The aim is a minimum direct gap of 0.37 eV for Sc8AlInN10 (P2/m), within 0.01 eV, and the setting to vary is the biaxial strain in the (001) plane. Each run is a PBE calculation in FLEUR MaX-R8.1. These values rest on structures that had already been relaxed, using LDA rather than the present method. Keep in mind that the only settings I am able to compute are 0, +1.5, +3 and +4.5 %.

Starting at 0 %, I find 0.41 eV.
My first run used a setting at one end of the range, and the value came out too high. That leaves settings on one side only, so I try +1.5 % next, which gives 0.37 eV.
This is close enough to the target of 0.37 eV, and the search ends after two runs.